Screening crystals of four elements for a target maximum zone-centre phonon frequency without LO shift

We searched among 11 crystals of four elements for one with a maximum zone-centre phonon frequency without LO shift of 459.14 cm⁻¹, within 20.00 cm⁻¹, calculating the maximum zone-centre phonon frequency without LO shift with PBE in the unnamed code for one candidate at a time. Earlier calculations provide the mean nearest-neighbour distance for each candidate, and these values are collected in the following table.

| candidate | structure | mean nearest-neighbour distance (Å) |
|---|---|---|
| GaInCu2O4 | P-6m2 | 1.9225 |
| Al2Ga2Sb3As | R3m | 2.6126 |
| ZnIn2SiO6 | P-6m2 | 1.9177 |
| BeCd2Se2S | I-4m2 | 2.4323 |
| HfTiGe2O6 | P4/mmm | 2.1131 |
| Sr2SnPbO6 | P4/mmm | 2.2412 |
| BaCaGa4P4 | P-3m1 | 2.5868 |
| Mg3ZnHg2S6 | P3m1 | 2.4644 |
| GaBPN | P3m1 | 1.7860 |
| Ba2ZrTiO6 | P4mm | 2.1886 |
| TaSn2SbO6 | I4/m | 2.1465 |

Earlier results for crystals of four elements show that those with a larger mean nearest-neighbour distance mostly have a lower maximum zone-centre phonon frequency without LO shift, and this trend guided the choice among the candidates. For the first candidate, Al2Ga2Sb3As, we obtain a maximum zone-centre phonon frequency without LO shift of 341.04 cm⁻¹. As the value lies below the target, the search continued with Mg3ZnHg2S6, which has a smaller mean nearest-neighbour distance of 2.4644 Å and gives 383.50 cm⁻¹. A straight line through the last two results puts the target at a mean nearest-neighbour distance of about 2.2004 Å. Of those left, Ba2ZrTiO6 comes nearest (2.1886 Å), and it gives 725.15 cm⁻¹. A straight line through the last two results puts the target at a mean nearest-neighbour distance of about 2.4033 Å. Of the candidates left, BeCd2Se2S comes nearest, with 2.4323 Å. It gives 471.47 cm⁻¹. The crystal thus meets the target of 459.14 cm⁻¹ within the tolerance and is the one the search was aimed at.